Task: find which of 11 crystals that contain aluminium had a bulk modulus of 66 GPa, within 4 GPa. The bulk modulus was calculated with PBE in VASP 6.6.1, one candidate at a time.

The formation energy of each candidate was already known from earlier calculations:

| candidate | formation energy (eV/atom) |
|---|---|
| AlIn2Sb3 (P3m1) | -0.12 |
| YAl2GaO6 (R3) | -2.77 |
| Li2AlGaGe2 (R3m) | -0.29 |
| Li3AlGa2O6 (P31m) | -2.07 |
| Al4Ni3Cu (Im-3m) | -0.56 |
| Al2SbAs (R3m) | -0.29 |
| YAlIn2N4 (Cm) | -0.59 |
| AlIn3P4 (P-43m) | -0.32 |
| GaAl3As4 (Pm-3m) | -0.16 |
| AlNi2Sb (Pmm2) | -0.21 |
| Al2GaInSb4 (I-42m) | -0.15 |

The next candidate was chosen using earlier results for crystals that contain aluminium, in which a higher formation energy mostly came with a lower bulk modulus. Run 1 was on YAlIn2N4. The bulk modulus came to 128 GPa. The last result was above the target. Next was AlIn2Sb3, chosen for its higher formation energy of -0.12 eV/atom, and it gave 40 GPa. To bring the value up toward the target, a lower formation energy was tried: AlIn3P4, at -0.32 eV/atom, which gave 65 GPa. The value fell within the tolerance, so the search ended with this crystal.